This section follows a search for the biaxial strain in the (001) plane that brings the density of MgAg3 (Cu3Au type) to 8.090 g/cm³, with a tolerance of 0.005 g/cm³, based on PBE runs in Quantum ESPRESSO. Runs are available at -2.4, -1.6, -0.8 and 0 % and at no other settings, which means the setting in question can only be one of these.

The search begins at 0 %, where the result is 8.032 g/cm³. It is known that stretching a crystal usually lowers its density. With the current value too low, this pointed the search toward -1.6 %, and the run there gave 8.091 g/cm³. The result is within the tolerance of the target, which concludes the search.